We seek, among 11 crystals of space group C2 that contain phosphorus, a crystal whose band gap is 0.71 eV to within 0.05 eV. Each candidate is calculated in turn using r2SCAN in VASP 6.6.1. For each candidate, the mean nearest-neighbour distance from earlier calculations is:

```json
[
  {"candidate": "Ta3NbP4", "mean nearest-neighbour distance (Å)": 2.53},
  {"candidate": "AlGa3In6P10", "mean nearest-neighbour distance (Å)": 2.47},
  {"candidate": "In3As2P", "mean nearest-neighbour distance (Å)": 2.59},
  {"candidate": "Al4GaSb2AsP2", "mean nearest-neighbour distance (Å)": 2.47},
  {"candidate": "In5As2P3", "mean nearest-neighbour distance (Å)": 2.57},
  {"candidate": "B5As2P3", "mean nearest-neighbour distance (Å)": 1.98},
  {"candidate": "Sc2In2P3F3", "mean nearest-neighbour distance (Å)": 2.26},
  {"candidate": "Cd2As3P", "mean nearest-neighbour distance (Å)": 2.44},
  {"candidate": "AlIn3Sb2P2", "mean nearest-neighbour distance (Å)": 2.57},
  {"candidate": "Ga5As2P3", "mean nearest-neighbour distance (Å)": 2.38},
  {"candidate": "Al5As2P3", "mean nearest-neighbour distance (Å)": 2.39}
]
```

Earlier results for crystals of space group C2 that contain phosphorus show that those with a larger mean nearest-neighbour distance mostly have a smaller band gap. This guides the choice of the next candidate. Start with B5As2P3. The result is 1.39 eV. The result exceeds the target. We therefore choose Sc2In2P3F3, whose mean nearest-neighbour distance is larger (2.26 Å), and obtain 0.73 eV. The search therefore ends with this crystal.